**Selecting among crystals of space group R3 that contain oxygen by elastic constant C44**

The aim is to find, among 13 crystals of space group R3 that contain oxygen, a crystal whose elastic constant C44 comes to 20.95 GPa within 3.00 GPa. The elastic constant C44 of one candidate at a time is calculated with SevenNet-l3i5 in SevenNet.

For each candidate, the formation energy is already available from earlier calculations and is collected in the table that follows.

```
candidate   formation energy (eV/atom)
ScAl2InO6                       -2.692
Lu2GaInO6                       -2.635
NaLiBi2O6                       -1.174
Ti3AlO6                         -2.891
NaNb2AgO6                       -2.093
LiHfTiBiO6                      -2.556
LaScTiAlO6                      -3.141
YGa2InO6                        -2.140
Ca2MgZn3O6                      -2.068
GaIn2BiO6                       -1.475
LuScAlBiO6                      -2.751
LuAl3O6                         -3.118
ScGaIn2O6                       -2.088
```

Since earlier results for crystals of space group R3 that contain oxygen show that those with a higher formation energy mostly have a lower elastic constant C44, the formation energy served as a guide in choosing the next candidate.

Calculating LiHfTiBiO6 first yields an elastic constant C44 of 35.53 GPa. Being above the target, this calls for a higher formation energy. The next candidate is therefore NaNb2AgO6, whose formation energy of -2.093 eV/atom leads to 18.94 GPa. That result matches the target of 20.95 GPa, so this crystal is the one that was sought.